Which pressure gives AsS (C2/c) a band gap of 1.72 eV, within 0.05 eV? To find out, we ran evGW0@r2SCAN calculations in VASP 6.6.1 at several settings. Before these calculations, all structures were relaxed with rev-vdW-DF2. We were able to run the calculations at 0, 1.5, 3 and 4.5 GPa, and at no other settings.

The initial setting is 4.5 GPa, and it gives 1.55 eV. The starting setting was at one end of the range, and the value it produced is too low. This leaves only settings on one side to try. We therefore continue with 3 GPa, which yields 1.74 eV.

This is within the tolerance of the target, so the search ends here. An interpolation between the calculated points places the exact value of 1.72 eV near 3.16 GPa.